## A target maximum zone-centre phonon frequency without LO shift among elemental crystals

I wanted one of 9 elemental crystals with a maximum zone-centre phonon frequency without LO shift of 230.0 cm⁻¹, within 20.0 cm⁻¹. The candidates were calculated one by one with PBE in VASP.

From earlier calculations we already know the mean nearest-neighbour distance of every candidate:

| candidate | structure | mean nearest-neighbour distance (Å) |
|---|---|---|
| Rb | hcp | 5.01 |
| Ti | hcp | 2.87 |
| Co | hcp | 2.47 |
| Hg | P6/mmm | 3.27 |
| Nb | P6/mmm | 2.68 |
| Ga | Cmce | 2.53 |
| Ir | hcp | 2.74 |
| Be | hcp | 2.21 |
| S | P3_121 | 2.07 |

Among elemental crystals, the earlier data show mean nearest-neighbour distance and maximum zone-centre phonon frequency without LO shift mostly moving in opposite directions: a larger mean nearest-neighbour distance usually means a lower maximum zone-centre phonon frequency without LO shift. The choice of candidates follows that.

Rb comes first, at 46.2 cm⁻¹.

The value falls short, so the search moves to a smaller mean nearest-neighbour distance. Hg, with 3.27 Å, comes out at 49.5 cm⁻¹.

That's below the target. Next is Ga, whose mean nearest-neighbour distance is smaller at 2.53 Å, and it gives 218.0 cm⁻¹.

It's within the tolerance, so this is the one. Total: three runs.